The biaxial strain in the (11-20) plane at which NaNO3 (R-3c) attains a specified mean nearest-neighbour distance

At which biaxial strain in the (11-20) plane does the mean nearest-neighbour distance of NaNO3 (R-3c) reach 1.5026 Å, within 0.0003 Å? This is determined here through PBE calculations in VASP. The runs were restricted to -1.5, -0.75, 0, +0.75 and +1.5 %, and no other settings can be evaluated.

The run at -0.75 % returns 1.4981 Å. At this stage the result is too low. It is known that stretching a crystal usually moves its atoms apart. The search therefore moves to +0.75 %, where the value is 1.5034 Å.

The target lies between the results at -0.75 % and +0.75 %, so 0 % is tried next. It gives 1.5027 Å. The value is sufficiently close to the target of 1.5026 Å, and the search is complete after three runs. Interpolation between the calculated points gives about -0.016 % for a value of exactly 1.5026 Å.